The task is to pick from 9 crystals of space group Amm2 that contain oxygen the one whose effective hole mass comes within 0.050 mₑ of 0.692 mₑ. Calculations with r2SCAN+rVV10 in the unnamed code are run for one candidate at a time.

We start from what earlier calculations have already established, namely the band gap of each candidate, given in the table that follows.

| candidate | band gap (eV) |
|---|---|
| Ba2ZrGeO6 | 2.94 |
| NbPb2BiO6 | 1.85 |
| Sr3PbO4 | 2.21 |
| TaAlPb2O6 | 1.89 |
| TaPb2BiO6 | 1.78 |
| Sr2NbBiO6 | 3.36 |
| Ba2NbBiO6 | 0.43 |
| Y3BiSe2O4 | 2.19 |
| Ta3VO10 | 2.36 |

Earlier results give a useful hint here. For crystals of space group Amm2 that contain oxygen, a larger band gap mostly goes together with a larger effective hole mass, so we can use the band gap of each candidate to guide the choice. For TaAlPb2O6, our first candidate, the result is 0.494 mₑ. That falls short, so we pick a candidate with a larger band gap, namely Y3BiSe2O4 (2.19 eV), which yields 0.676 mₑ. This is the crystal we were looking for, and it took two runs to find it.